### A search through crystals that contain tungsten for a given effective hole mass

The task is to find a crystal among 10 crystals that contain tungsten whose effective hole mass is 2.922 mₑ. A deviation of 0.090 mₑ is allowed. We calculate one candidate after another with PBEsol in GPAW.

The minimum direct gap of each candidate was calculated earlier. The next table gives these values.

```
candidate	structure	minimum direct gap (eV)
WMoPb2O8	I-4	2.76
WMoO6	P2_1	1.38
AuW2SbO8	P2	1.46
Li2WSnS6	R3	0.56
K3NaW2O6	P-3	1.99
Cd2WGeO6	R3	1.56
Na2WSnO6	R-3	3.06
WTeO6	P2_1	1.69
CaWSe4	I4_1/a	0.36
K2WO4	C2/m	4.75
```

Among crystals that contain tungsten, a larger minimum direct gap mostly goes with a larger effective hole mass. This is known from earlier results. It guides the choice of candidates.

1. We start with Li2WSnS6. The result is 0.424 mₑ.
2. The result is below the target. The next candidate should have a larger minimum direct gap. We take Na2WSnO6, whose minimum direct gap is 3.06 eV. It gives 3.069 mₑ.
3. The last two results give a linear estimate. The target should lie at a minimum direct gap of about 2.92 eV. Among those left, WMoPb2O8 is closest at 2.76 eV. It yields 1.335 mₑ.

Look at the range of minimum direct gap that the search points to. It runs from 2.76 eV to 3.06 eV. This range follows from the results so far and from the rule that guided the search. None of the remaining candidates lies in it. Of all crystals tried in the three runs, Na2WSnO6 came nearest, at 3.069 mₑ. So the search ends without finding the wanted crystal.